Finding the biaxial strain in the (001) plane at which the mean nearest-neighbour distance of MnFeNi6 (P4/mmm) is 2.3823 Å, within 0.0040 Å, took several PBEsol calculations in VASP, which I describe below. Runs are possible only at -3.6, -2.4, -1.2 and 0 %, so that is the set of settings to choose from.

The first setting was 0 %, with a result of 2.4607 Å. Since the value was too high and stretching a crystal usually moves its atoms apart, the sensible next step was −2.4 %. It gave 2.4146 Å. The last two runs, joined by a straight line, point to about −4.1 %. I ran the nearest setting available, −3.6 %, which came out at 2.3849 Å. Since this lies within the tolerance, the search was complete after three runs.

For reference, the table below lists every run from above in the order it was done.

| strain (%) | mean nearest-neighbour distance (Å) |
|---|---|
| 0 | 2.4607 |
| −2.4 | 2.4146 |
| −3.6 | 2.3849 |